The question is which of 9 crystals that contain oxygen has a mean nearest-neighbour distance of 1.684 Å, within 0.010 Å. I calculate the mean nearest-neighbour distance with SevenNet-l3i5 in SevenNet 0.13.0, one candidate at a time. Known values of the mean atomic mass for all candidates:

```
candidate,structure,mean atomic mass (u)
SrCaTi2O6,Fm-3m,31.94
Cd2SiO4,spinel,45.27
Ti2SnO6,C222,34.49
TiAl2Bi3O9,P4/mmm,58.18
Li2MgNb2O7,I4/mmm,28.00
MgCd3O4,Cmmm,53.19
MgNb2O6,P-42_1m,34.01
Lu2O3,R-3c,79.59
TiSiO4,Pmma,23.32
```

My choice follows a trend from earlier results for crystals that contain oxygen: a higher mean atomic mass mostly means a larger mean nearest-neighbour distance. For SrCaTi2O6, the first candidate, I get 2.120 Å. Above the target, so next comes TiSiO4, whose mean atomic mass is lower at 23.32 u. It gives 1.689 Å. This crystal meets the criterion, so I stopped after two runs.